This search targets a mean nearest-neighbour distance of 2.65 Å, within 0.01 Å, for Ni2CuSn (Heusler). The variable is the share of Ni replaced by Pd, and r2SCAN calculations in VASP supply each value. Only the settings 0, 25, 50, 87.5 and 100 % enter the calculations, so the answer must come from among them.

A first run at 0 % returns 2.56 Å.

The initial run, at the extreme setting, undershoots. Since nothing lies further out, the search continues inward with 50 %, which returns 2.65 Å. With this result inside the tolerance, the search concludes.